We look for an ionisation energy of 6.16 eV, within 0.10 eV, among 17 films with (010) faces, calculating one candidate at a time with HSE06 in VASP. The structures themselves were relaxed with PBE, not with the method used for the values.

We start from the band gap values of the candidates, which come from earlier calculations:

```
candidate         crystal structure                    film  band gap (eV)
Si2N2O(010)                  Cmc2_1                  11.1 Å           4.47
SiCO4(010)                        –   8 Å, O at the surface           7.58
CuSbS2(010)                    Pnma                   9.6 Å           1.47
GaIn2Sb2As(010)                Imm2                   6.7 Å           0.58
Cd3TeSeS(010)                    Cm                   8.8 Å           2.31
Sc4AlInN6(010)                 Cmmm                  20.2 Å           1.51
La2YSc2InN6(010)                  –  7 Å, La at the surface           1.08
Ge2N2O(010)                  Cmc2_1                   5.8 Å           2.76
Mg2TeS(010)                      Cm                   6.5 Å           3.25
SnS(010)                       Pnma                   4.0 Å           1.86
AlGaIn2Sb4(010)                  Cm                  11.4 Å           1.18
Ga3SbP2(010)                   Imm2                  12.2 Å           1.14
SiGeSn(010)                      Cm         8.4 Å, H-capped           1.77
KScBr4(010)                    Cmmm                  15.9 Å           3.61
Mg3ZnO4(010)                   C2/m                   7.6 Å           2.74
Si4GeSn(010)                   Imm2         4.0 Å, H-capped           2.31
AlGa2SbAs2(010)                  Cm                   4.2 Å           2.24
```

Earlier results show a rule for films with (010) faces: if the band gap is larger, the ionisation energy is mostly higher too. The choice follows this rule. The calculation for GaIn2Sb2As(010), the first candidate, gives 4.96 eV. The result is below the target, so we move to a larger band gap. The crystal SnS(010), at 1.86 eV, gives 5.49 eV. A straight line through the last two results puts the target at a band gap of about 3.48 eV. Of the crystals left, KScBr4(010) (3.61 eV) comes nearest, and it gives 7.50 eV. That is too high, so the next crystal should have a smaller band gap: AlGa2SbAs2(010), with 2.24 eV. It gives 5.65 eV. Draw a straight line through the last two results: it reaches the target at a band gap of about 2.62 eV. Among those left, Mg3ZnO4(010) with 2.74 eV is nearest. Its result is 5.66 eV. That is too low, so the next crystal should have a larger band gap: Mg2TeS(010), with 3.25 eV. It gives 6.15 eV. So this is the crystal we wanted, found after six runs.